We want to find the pressure at which FePt3 (P4/mmm) has a lattice parameter c of 3.8176 Å, within 0.0010 Å. To find it, we use calculations with PBEsol, carried out in VASP 6.6.1. Calculations are available only at the following settings: 0, 1.5, 3, 4.5 and 6 GPa.

A first run at 0 GPa yields 3.8251 Å. The value so far is too high. Since pressure usually shortens the lattice parameters, the next setting should lie on the side this indicates, so we try 1.5 GPa. It gives 3.8182 Å. With this, the target of 3.8176 Å is met within the tolerance, and the search is complete.